**Pressure as a control on the band gap of LiGeBO4 (I-4)**

Using G0W0@PBE in VASP 6.6.1, we look for the pressure that brings the band gap of LiGeBO4 (I-4) to 7.59 eV, allowing a tolerance of 0.01 eV. The crystal structures entering these calculations had been relaxed with PBEsol in a prior step. It should be kept in mind that the calculations were restricted to 0, 1.5, 3 and 6 GPa.

At 0 GPa, the initial run returns 7.52 eV. With the extreme setting already giving too low a value, the search can only proceed in one direction. The next run therefore uses 1.5 GPa, and the value it gives is 7.59 eV. This meets the target of 7.59 eV within the tolerance, which concludes the search after two runs.